# Dependence of the density of AlCuAsCl (R3m) on biaxial strain in the (0001) plane

For AlCuAsCl (R3m), the biaxial strain in the (0001) plane is sought at which the density comes to 3.785 g/cm³, with a tolerance of 0.010 g/cm³. The runs are PET-OMat-S calculations performed in UPET. Only the settings -2.4, -1.2, 0, +1.2 and +2.4 % are accessible to the calculations.

At 0 %, the first calculation yields 3.724 g/cm³.

The current value is too low. It is known that stretching a crystal usually lowers its density. The search therefore moves to −2.4 %, which yields 3.849 g/cm³.

A linear estimate from the last two runs gives about −1.2 %. Since −1.2 % is the nearest available setting, it is used next, yielding 3.786 g/cm³.

With this result inside the tolerance, the search ends.